The question here is what strain along [0001] under uniaxial stress brings the volume per atom of CoNiAg (P3m1) to 13.33 Å³, within 0.01 Å³. Runs with MACE-MPA-0 in MACE 0.3.16 are used to find it. Within this data set, results can only be looked up at -2.25, -1.5, -0.75 and 0 %.

The first run, at -0.75 %, gives 13.39 Å³.

At this point the value is too high. The search continues on the side given by the fact that stretching a crystal usually gives it more volume, which leads to -2.25 % and a result of 13.28 Å³.

Drawing a straight line through the last two results puts the target near -1.57 %. The closest setting that can be used is -1.5 %, and it gives 13.33 Å³.

This meets the target of 13.33 Å³ within the tolerance. The search took three runs in total.

The table below lists all of the runs described above, in the order in which they were made.

```
strain (%)  volume per atom (Å³)
-0.75                      13.39
-2.25                      13.28
-1.5                       13.33
```